In this section, the pressure was sought at which the volume per atom of Zr2SN2 (P-3m1) reached 14.231 Å³ to within 0.030 Å³. The runs were made with WC in Quantum ESPRESSO. Calculations could be performed at 0, 2, 4 and 8 GPa, and at these settings alone.

The first run, at 0 GPa, gave 14.304 Å³.

The value obtained so far was too high. Since pressure lowers the volume per atom, the next run used 4 GPa, which gave 13.984 Å³.

The runs at 0 GPa and 4 GPa enclosed the target. The next setting, 2 GPa, was taken from between them and gave 14.139 Å³.

The results for 0 GPa and 2 GPa, two neighbouring settings, bracketed the target of 14.231 Å³ without either lying within the tolerance, so no setting was found. The closest result, 14.304 Å³, came from 0 GPa. A linear estimate put the crossing at about 0.9 GPa.